# A crystal with the wanted longitudinal speed of sound among crystals of space group I-4

Here is how I searched 11 crystals of space group I-4 for a longitudinal speed of sound of 6.9 km/s, within 0.2 km/s. The runs used PBE in Quantum ESPRESSO, one candidate at a time. Here are the candidates with their known mean atomic masses:

```
candidate  mean atomic mass (u)
Sc2CdS4                   47.22
Ca2WMoO8                  40.66
ScAl2InN4                 33.72
GaInCdSe4                 87.55
AlGa4P5                   46.07
Si5GeC4                   26.11
Si9Sn                     37.15
KLi2AgF4                  29.61
LiCdPO4                   30.62
SiGeO4                    27.45
AlInCdTe4                109.23
```

Among crystals of space group I-4, a higher mean atomic mass mostly goes with a lower longitudinal speed of sound. That guides the choice here.

I started with ScAl2InN4, which gave 7.6 km/s. The value was too high, so the next candidate needed a higher mean atomic mass. Ca2WMoO8 has 40.66 u. Its result was 4.8 km/s. Drawing a straight line through the last two points gives a mean atomic mass of roughly 35.45 u. Si9Sn, at 37.15 u, is the nearest one left. It gave 7.4 km/s. The search came up empty after three runs. For a target of 6.9 km/s, the results and the search rule say the mean atomic mass should lie between 37.15 u and 40.66 u. No untried candidate does. Si9Sn was the closest, at 7.4 km/s.